We seek the pressure at which the mean nearest-neighbour distance of Ti7NiSi8 (Cm) equals 2.43 Å to within 0.01 Å. The calculations use PET-OMat-S as implemented in UPET. Runs are limited to 0, 4, 8, 12 and 16 GPa, and no intermediate settings are available.

We begin at 0 GPa, which gives 2.46 Å. Physically, pressure usually brings the atoms closer together. As the value so far is too high, the next run was made with 8 GPa, which yields 2.43 Å. This agrees with the target of 2.43 Å within the tolerance, and the search ends after two runs.